I look for the pressure that gives AgCl (rock salt) a change in volume per atom of -3.469 %, within 0.100 %. Method: r2SCAN, run in GPAW. Runs are possible at 0.5, 1, 1.5 and 2 GPa only.

I start at 1 GPa. It gives -1.831 %. That is above the target. I cannot yet tell the direction, so I run 1.5 GPa as well. Result: -2.669 %.

From a straight line through the last two runs: about 1.98 GPa. Next run at 2 GPa, the closest I can use. Result: -3.503 %. That meets the target of -3.469 %, and I end the search.